## Screening crystals of space group C222 for a chosen volume per atom

Goal: among 14 crystals of space group C222, a crystal with a volume per atom of 16.3 Å³ (within 0.6 Å³). Each candidate was run singly with PET-OMat-S in UPET.

Listed below is the mean atomic mass of each candidate, known in advance.

| candidate | mean atomic mass (u) |
|---|---|
| Hf3TiSi8 | 67.3 |
| HfV2MoO8 | 42.0 |
| TiGe2O6 | 32.1 |
| MgZnCd3Te4Se | 101.6 |
| Zr2HfTiO8 | 44.7 |
| ScNb2GaO8 | 35.7 |
| Fe3CoB4 | 33.7 |
| Ti2CrSi6 | 35.1 |
| TiAl8Cu3 | 37.9 |
| ZrHfGe2O8 | 45.2 |
| In3Ge2BiS8 | 68.2 |
| CdNiGe8 | 75.2 |
| Ga2InN3 | 49.4 |
| Mg3Te2Se | 67.8 |

Earlier results for crystals of space group C222 showed that those with a higher mean atomic mass mostly had a larger volume per atom. This guided the choice of candidates. Run 1 was on CdNiGe8. The volume per atom came to 19.0 Å³. The last result was above the target. Next was Hf3TiSi8, chosen for its lower mean atomic mass of 67.3 u, and it gave 15.8 Å³. The value fell within the tolerance, so the search ended with this crystal.